The target is a longitudinal speed of sound of 5.66 km/s, within 0.09 km/s. There are 9 crystals of the Cu3Au type to choose from. Each is calculated in turn with PET-OMat-S in UPET 0.3.1. The candidates and their known mean atomic masses are listed below.

| candidate | mean atomic mass (u) |
|---|---|
| LaIn3 | 121 |
| NiAu3 | 162 |
| Ti3Ag | 63 |
| NiAg3 | 96 |
| Mg3Ni | 33 |
| NiCu3 | 62 |
| Pd3Ir | 128 |
| Cu3Ir | 96 |
| FeCo3 | 58 |

We choose candidates using a trend in earlier results for crystals of the Cu3Au type. In these, the longitudinal speed of sound is mostly lower when the mean atomic mass is higher.

Cu3Ir is the first candidate. It gives 4.45 km/s.

This is under the target. Next is Mg3Ni, with a lower mean atomic mass of 33 u. The result is 5.59 km/s.

This crystal meets the target. The search took two runs.